The target is a mean nearest-neighbour distance of 2.497 Å for CrSe2 (single layer), within 0.003 Å. The corresponding share of Cr replaced by Pt is located by a sequence of PBE calculations in the unnamed plane-wave code. Calculations can be carried out only at 0, 25, 50, 75 and 100 %.

A first calculation at 25 % gives 2.503 Å.

The value exceeds the target. Since one run does not indicate the direction of change, a second calculation is made at 75 %. It gives 2.522 Å.

Linear estimation from the last two results places the target near 9 %. The closest setting available is 0 %, where the value is 2.489 Å.

The search ends without a suitable setting. Although 2.497 Å lies between the results for the adjacent settings 0 % and 25 %, both fall outside the tolerance. The nearer result is that for 25 %, 2.503 Å, and a straight line between the two reaches the target at about 14 %.

A complete record of the runs described above, in the order in which they were made, is given in the following table.

| share replaced (%) | mean nearest-neighbour distance (Å) |
|---|---|
| 25 | 2.503 |
| 75 | 2.522 |
| 0 | 2.489 |